The aim is to find, among 10 crystals that contain mercury, one with a band gap of 1.393 eV, to within 0.060 eV. Candidates are calculated one after another with r2SCAN+rVV10, using VASP. Earlier calculations give the following values of formation energy for the candidates.

<table>
<tr><th>candidate</th><th>structure</th><th>formation energy (eV/atom)</th></tr>
<tr><td>Hg5TeSe4</td><td>I-4m2</td><td>-0.197</td></tr>
<tr><td>Ga2HgSe4</td><td>I-4</td><td>-0.589</td></tr>
<tr><td>HgSnS2</td><td>R3m</td><td>-0.266</td></tr>
<tr><td>Hg3Bi2S2Cl8</td><td>C2/m</td><td>-0.929</td></tr>
<tr><td>HgS</td><td>zinc blende</td><td>-0.226</td></tr>
<tr><td>HgSnTeSe</td><td>P-6m2</td><td>-0.060</td></tr>
<tr><td>HgGeSe</td><td>P3m1</td><td>-0.076</td></tr>
<tr><td>HgSnSe2</td><td>P-6m2</td><td>-0.107</td></tr>
<tr><td>HgPbSe2</td><td>P-4m2</td><td>-0.257</td></tr>
<tr><td>HgGeS</td><td>P3m1</td><td>-0.156</td></tr>
</table>

In previous results for crystals that contain mercury, the band gap is mostly smaller when the formation energy is higher. That trend guides which candidate to try. The search begins with HgSnSe2, whose band gap is 0.000 eV. Since the value lies below the target, we take Ga2HgSe4, whose formation energy is lower at -0.589 eV/atom. Its result is 1.385 eV. This crystal is the one that was looked for, so the search stops here.